### Which share of Zr replaced by Hf puts the band gap of BaZrO3 (cubic perovskite) where I want it

I want to find the share of Zr replaced by Hf at which the band gap of BaZrO3 (cubic perovskite) reaches 4.822 eV, within 0.020 eV, using HSE06 calculations in the unnamed plane-wave code. The structures are not relaxed at this level. I took them from a PBEsol relaxation done beforehand. Runs are possible at 0, 25, 50 and 75 % and at no other setting.

The first run, at 75 %, gives 5.068 eV. My starting point was already at the end of the range, and the result there was too high. That leaves only one direction to go, so the next run was 25 %, which gave 4.833 eV. That matches 4.822 eV within tolerance. Done.